Using PBE+D3(BJ) in CP2K 2026.2, we look for the biaxial strain in the (0001) plane at which GaInTeSe (P-6m2) has a density of 5.33 g/cm³, give or take 0.01 g/cm³. Calculations are available only at the following settings: -0.5, 0, +0.5 and +1 %.

A first run at 0 % yields 5.40 g/cm³.

The current value is too high. Since stretching a crystal usually lowers its density, the next setting has to lie on the side that corrects this, which is +0.5 %. It gives 5.36 g/cm³.

From a straight line through the last two points, the target should lie near +0.88 %. The nearest setting we can use is +1 %, and it gives 5.33 g/cm³.

The run at +1 % gives 5.33 g/cm³ and so meets the target of 5.33 g/cm³. In total we needed three runs.